Which of 14 crystals that contain arsenic has a mean nearest-neighbour distance of 2.677 Å, within 0.020 Å? We calculated the mean nearest-neighbour distance with WC in SIESTA 5.4.2, one candidate at a time.

The candidates and their previously known mean atomic mass are as follows.

| candidate | structure | mean atomic mass (u) |
|---|---|---|
| Al2Ga3InAs6 | P3m1 | 69.0 |
| Si3As4 | P-43m | 54.8 |
| Al4GaAsP4 | R3m | 37.6 |
| In4SbAs3 | P-43m | 100.7 |
| AsTe2I | Pmma | 114.3 |
| Al2GaAsP2 | Imm2 | 43.4 |
| InAsO4 | I4_1/a | 42.3 |
| In8Sb6AsP | Imm2 | 109.7 |
| Al5Sb2As2P | Cm | 55.9 |
| Ta2NbAsC2 | Pm | 92.3 |
| NiCu3As2 | P-4m2 | 66.5 |
| AlAs | zinc blende | 51.0 |
| Ga4Ag2As2SeS3 | C2 | 68.3 |
| FeAsS | P2_1/c | 54.3 |

Earlier results establish a tendency within crystals that contain arsenic: those with a higher mean atomic mass mostly have a larger mean nearest-neighbour distance. The candidates were chosen with this in mind.

For NiCu3As2, the first candidate, the calculation yields 2.454 Å. As the result falls short of the target, we turned to a crystal with a higher mean atomic mass, namely Ta2NbAsC2 (92.3 u), which yields 2.209 Å. Contrary to the rule of thumb, the result for Ta2NbAsC2 moved away from the target, indicating that the mean atomic mass is not the only factor. Since the result is too low, AsTe2I, whose mean atomic mass is higher at 114.3 u, was calculated next, giving 2.858 Å. Linear estimation from the two most recent results points to a mean atomic mass of about 108.2 u. Among the remaining crystals, In8Sb6AsP, with 109.7 u, is closest and gave 2.725 Å. Since the result is too high, In4SbAs3, whose mean atomic mass is lower at 100.7 u, was calculated next, giving 2.687 Å. The result lies within the tolerance, and this crystal is therefore the one sought.